The task is to determine at which pressure the volume per atom of GeSnTeS (P4/mmm) comes to 25.3 Å³ within 0.1 Å³. Each run is an r2SCAN calculation in GPAW. We are restricted to the settings 0, 2, 4 and 6 GPa, and no other runs can be performed.

Starting at 0 GPa, we find 26.2 Å³.

So far the value is too high. Since pressure lowers the volume per atom, the next setting should lie on the side that corrects this, and we therefore try 2 GPa, which gives 25.3 Å³.

This is within the tolerance of the target, so the search ends here.